Screening films that contain rhodium for a wanted work function

This search goes through 9 films that contain rhodium to find one with a work function of 4.979 eV, within 0.050 eV. The work function is calculated for one candidate at a time, using LDA in VASP 6.6.1.

Here is the mean nearest-neighbour distance of each candidate, taken from earlier calculations.

\begin{tabular}{lrrr}
\hline
candidate & crystal structure & film & mean nearest-neighbour distance (Å) \\
\hline
NiRhRu2(100) & – & 8 Å, Rh at the surface & 2.52 \\
LaRhO3(100) & Pnma & 5.7 Å & 2.04 \\
RhSb3(110) & Im-3 & 3.3 Å & 2.48 \\
RhRu2(111) & – & 13 Å, Rh at the surface & 2.62 \\
Al4CuRh(100) & I422 & 5.9 Å & 2.44 \\
CoRh(100) & Pmmn & 6.5 Å & 2.42 \\
PdRh(10-10) & – & 9 Å, Rh at the surface & 2.62 \\
Ti2RhRu(110) & – & 9 Å, Rh at the surface & 2.57 \\
Fe2CoNi2Rh(100) & – & 12 Å, Rh at the surface & 2.40 \\
\hline
\end{tabular}

Among films that contain rhodium, a larger mean nearest-neighbour distance has mostly gone together with a larger work function in earlier results, which helps guide the choice here.

First up is Al4CuRh(100), with a work function of 4.482 eV. Too low, so the next candidate should have a larger mean nearest-neighbour distance. We take PdRh(10-10) (2.62 Å) and get 5.675 eV. Drawing a straight line through the last two points, the target should be near a mean nearest-neighbour distance of 2.51 Å. We take NiRhRu2(100) (2.52 Å), the nearest one left, and get 5.628 eV. The result is above the target, so we move to a smaller mean nearest-neighbour distance and try RhSb3(110), at 2.48 Å. It gives 4.717 eV. The search ends here. From the numbers so far and the rule guiding the search, the crystal we want needs a mean nearest-neighbour distance somewhere between 2.48 Å and 2.52 Å. None of the candidates still untested falls in that range, so we are stopping. The best we saw was RhSb3(110), with 4.717 eV.